# A survey of crystals that contain aluminium in pursuit of a target minimum direct gap

Which of 13 crystals that contain aluminium has a minimum direct gap of 4.4 eV, within 0.1 eV? The minimum direct gap is calculated with HSE06@PBE in GPAW 26.7.0, one candidate at a time. The geometries were not optimised in these calculations but taken from an earlier relaxation with r2SCAN. The mean atomic mass is already known for each candidate and is listed in the following table.

<table>
<tr><th>candidate</th><th>mean atomic mass (u)</th></tr>
<tr><td>AlGaIn6Se8 (Amm2)</td><td>88.6</td></tr>
<tr><td>AlIn2As3 (Imm2)</td><td>80.2</td></tr>
<tr><td>AlGa3P2N2 (Cm)</td><td>40.8</td></tr>
<tr><td>AlGa2SbAs2 (I-4m2)</td><td>73.0</td></tr>
<tr><td>Al3In5N8 (P3m1)</td><td>47.9</td></tr>
<tr><td>Al2AsP (Cm)</td><td>40.0</td></tr>
<tr><td>MgAl2Ga2CdO8 (Imm2)</td><td>32.7</td></tr>
<tr><td>AlGa2As2P (Cm)</td><td>57.9</td></tr>
<tr><td>AlB3P4 (Cm)</td><td>22.9</td></tr>
<tr><td>Al2B3Sb5 (C2)</td><td>69.5</td></tr>
<tr><td>AlAsO4 (P3_121)</td><td>27.7</td></tr>
<tr><td>Ga3AlAs4 (P3m1)</td><td>67.0</td></tr>
<tr><td>AlAs (wurtzite)</td><td>51.0</td></tr>
</table>

Previous results for crystals that contain aluminium reveal that the mean atomic mass and the minimum direct gap tend to move in opposite directions, those with a higher mean atomic mass mostly having a smaller minimum direct gap. This helps to narrow the search.

1. Calculated first, Ga3AlAs4 has a minimum direct gap of 1.4 eV.
2. The last result lies below the target, which points to a crystal with a lower mean atomic mass. AlAsO4, at 27.7 u, produces 6.3 eV.
3. A linear estimate from the last two results gives a mean atomic mass of about 42.9 u. AlGa3P2N2 is nearest among those left. Its mean atomic mass is 40.8 u, and it gives 1.3 eV.
4. The target should lie near a mean atomic mass of 32.7 u, by a straight line through the last two results. MgAl2Ga2CdO8 has 32.7 u, the nearest value left. The calculation gives 4.5 eV.

This is the crystal the search was meant to find, and it took four runs to reach it.